Finding the thickness of a hydrogen-capped film with (111) faces at which Ge (diamond) reaches a target ionisation energy

The aim was to find the thickness of a hydrogen-capped film with (111) faces that brings the ionisation energy of Ge (diamond) to 4.53 eV, within a tolerance of 0.01 eV, on the basis of r2SCAN calculations carried out in VASP. Structural relaxation preceded these calculations and was done with PBE. Runs can be carried out only at 6.7, 10, 13.3 and 16.6 Å, with no intermediate settings.

We began at 13.3 Å, which yields 4.58 eV. Being too high, this value called for a second run to establish the direction, and at 10 Å we find 4.66 eV. The direction proved wrong, so we continued at 16.6 Å, on the opposite side, where the result is 4.53 eV. The value is within the tolerance, which ends the search.